Finding the biaxial strain in the (001) plane that gives BaSrSb4O12 (P2/m) the minimum direct gap I want

The question is at which biaxial strain in the (001) plane the minimum direct gap of BaSrSb4O12 (P2/m) reaches 3.25 eV, within 0.02 eV, and PBE calculations in VASP are used to find it. Only -2.25, -1.5, -0.75 and 0 % are available as settings for the runs.

Starting at 0 %, the calculation yields 2.86 eV. The first run used the setting at the very end of the range, and its result was too low, so the search continued with the settings on the only side left, beginning with -1.5 %. It gave 3.15 eV.

Following a linear estimate based on the last two runs, the target lies near -2.02 %. The nearest available choice, -2.25 %, gives 3.24 eV. This is close enough to 3.25 eV: -2.25 % gives 3.24 eV, found in three runs.